**Finding the share of Se replaced by Te that gives Pb2SeS (R-3m) a chosen lattice parameter b**

The question now is at which share of Se replaced by Te the lattice parameter b of Pb2SeS (R-3m) reaches 4.31 Å, to within 0.01 Å. I answer it with PBEsol calculations in VASP 6.6.1. The runs I have available cover 0, 25, 50, 75 and 100 % and nothing in between.

To start, I take 25 % and get 4.28 Å. So far the result is too low, but one point alone does not show the direction. At 0 % I obtain 4.24 Å.

The linear estimate from the last two runs is about 44 %. The nearest setting I can use is 50 %, and there I obtain 4.31 Å. That is within the tolerance, so I stop here.